# Searching crystals that contain germanium for a wanted phonon-limited resistivity at 300 K

I looked for a crystal among 10 crystals that contain germanium whose phonon-limited resistivity at 300 K is 46.28 μΩ cm, allowing 2.00 μΩ cm either way, using PBEsol in the unnamed plane-wave code on one candidate at a time. From earlier calculations I already have the Fermi velocity for every candidate, listed below.

| candidate | structure | mean Fermi velocity (×10⁵ m/s) |
|---|---|---|
| Mo2GeC | P-6m2 | 4.42 |
| TiNbSiGe | Cmm2 | 4.09 |
| CaGe2 | R-3m | 4.57 |
| TiTaGe2 | P4/mmm | 4.13 |
| La2SiGe | Amm2 | 3.07 |
| Pt2Ge | I4/mmm | 10.37 |
| RuMoGe | P-6m2 | 5.24 |
| TiTaGe2 | P4mm | 5.25 |
| Cu3Ge | I4/mmm | 8.47 |
| MoGe | WC type | 4.14 |

Earlier results for crystals that contain germanium show that those with a higher Fermi velocity mostly have a lower phonon-limited resistivity at 300 K. I use this to guide the choice.

For TiNbSiGe, the first candidate, I get 43.05 μΩ cm. To bring the value up I go to a lower Fermi velocity: La2SiGe at 3.07 ×10⁵ m/s gives 48.25 μΩ cm. This crystal meets the target within the tolerance, and I stopped after two runs.